The task is to find the shear strain between [100] and [010] at which Sc2InN3 (Immm) has a band gap of 2.093 eV, within 0.008 eV, using HSE06 in VASP 6.6.1. All structures come from an earlier relaxation with PBEsol. Calculations are available only at the following settings: 0, +2.25, +4.5 and +6.75 %.

A first run is made at 0 %. It gives 2.253 eV. A value that is too high at an extreme setting leaves one direction open. The search moves to +2.25 %, which gives 2.249 eV. Still short of the target, the next run goes further, to +6.75 %, and yields 2.089 eV. The result meets the target of 2.093 eV within the tolerance, so no further run is needed. The search took three runs. By interpolation, the setting for exactly 2.093 eV is about +6.64 %.

The following table gives every run in order of execution.

```
strain (%)  band gap (eV)
0                   2.253
2.25                2.249
6.75                2.089
```